For HfSnO4 (Cmmm), I need the strain along [010] under uniaxial stress that brings the density to 8.18 g/cm³, within 0.01 g/cm³. The runs use PBEsol in VASP 6.6.1. I can only run the calculation at -2, -1, 0, +1 and +2 %.

At 0 % the result is 8.12 g/cm³. Current result: too low. Because stretching a crystal usually lowers its density, the next setting is -2 %. It gives 8.25 g/cm³. A straight line through the last two runs reaches the target at about -0.9 %. The nearest setting available is -1 %, which gives 8.18 g/cm³. This result is within the tolerance, so no further runs are needed.